One of 14 crystals that contain magnesium is to be found whose effective hole mass is 1.5 mₑ, to within 0.1 mₑ. PBE calculations in GPAW treat one candidate at a time. Known band gaps of the candidates, from earlier calculations:

```
candidate    structure  band gap (eV)
MgZn2Se3          Pmm2           1.52
CaMg2BiP          P3m1           0.56
MgTa2SnO8         Amm2           2.21
MgZnCdSe3         P3m1           0.98
Mg2BeSeS2         P3m1           2.52
MgZn2Sn3O6        P3m1           0.75
SrMg2SnH8        P-3m1           1.13
Mg3Sn2PbSe6       C2/m           0.58
MgZnRh4O8        F-43m           0.78
MgMnSe2             Cm           0.87
BaSrMg4Bi4       P-3m1           0.48
SrMgSe2           R-3m           2.18
SrMgZnN2          P2/c           1.08
Mg2TiSnO6         P4mm           2.53
```

The choice uses a trend from earlier results for crystals that contain magnesium: where the band gap is larger, the effective hole mass is mostly larger.

1. Mg3Sn2PbSe6 is calculated first and gives 0.2 mₑ.
2. The value falls short of the target, so the choice moves to a larger band gap. MgZn2Se3 (1.52 eV) gives 0.3 mₑ.
3. Since the value is too low, the next candidate has a larger band gap: MgTa2SnO8, with 2.21 eV. Result: 1.5 mₑ.

MgTa2SnO8 meets the target of 1.5 mₑ with 1.5 mₑ, after three runs.